### Finding the share of Hf replaced by Zr that gives Hf3N4 (I-43d) a desired formation energy

To find out which share of Hf replaced by Zr gives Hf3N4 (I-43d) a formation energy of −1.50 eV/atom, within 0.01 eV/atom, we carry out a series of PET-OMat-S calculations in UPET 0.3.1. Calculations are available only at the following settings: 0, 16.7, 66.7, 83.3 and 100 %.

Starting at 83.3 %, the result is −1.48 eV/atom. Since the result is too high and one point says nothing about the trend, we add a run at 100 %. It gives −1.47 eV/atom.

A straight line through the last two runs reaches the target at about 50 %. The nearest available setting is 66.7 %, which gives −1.50 eV/atom. This is close enough to −1.50 eV/atom to end the search, which took three runs in total.